Screening crystals that contain nickel by their density

Here we search 12 crystals that contain nickel for one with a density of 5.8 g/cm³, accepting a deviation of 0.2 g/cm³. The calculations, made one candidate at a time, use PBEsol in Quantum ESPRESSO. Before we begin, we collect the known values of mean atomic mass for all candidates in a table.

```
candidate         structure  mean atomic mass (u)
NiIrSi         half-Heusler                    93
Co2NiPtSi2Ge2          Pmm2                    72
Ni2Pd                 P-3m1                    75
GaNi              CsCl type                    64
NiPdSn2              Pmn2_1                   101
MnFeNi3Pd3             Amm2                    76
Al2NiCu                Imm2                    44
FeNi              CsCl type                    57
Mn3NiAs              P4/mmm                    60
NiAuS2                 R-3m                    80
ZnNi3C                Pm-3m                    51
HfNiSi         half-Heusler                    88
```

Within crystals that contain nickel, earlier results show that the density is mostly higher when the mean atomic mass is higher. This observation guides the choice that follows. A first calculation is made for Co2NiPtSi2Ge2. The result is 9.4 g/cm³. This is too high, so we next choose a crystal with a lower mean atomic mass: Al2NiCu, whose mean atomic mass is 44 u. It gives 5.8 g/cm³. With this result we have found the crystal we were looking for, and no further candidates need to be examined.